**Finding the biaxial strain in the (001) plane that gives Au8SO3 (P-42m) a chosen volume per atom**

This section asks what biaxial strain in the (001) plane brings the volume per atom of Au8SO3 (P-42m) to 18.651 Å³. A tolerance of 0.005 Å³ applies, and the calculations use PBEsol in Quantum ESPRESSO. Runs can be carried out at -1.6, -0.8, 0, +0.8 and +1.6 %, and at no other setting.

The first setting tried is −0.8 %. It gives 18.608 Å³.

The value so far is too low. It is known that stretching a crystal usually gives it more volume. The next run therefore uses 0 %, which gives 18.634 Å³.

The last two runs define a straight line that meets the target at roughly +0.52 %. The setting +0.8 % lies closest to this. It gives 18.654 Å³.

This meets the target of 18.651 Å³ within the tolerance. Three runs were needed in total.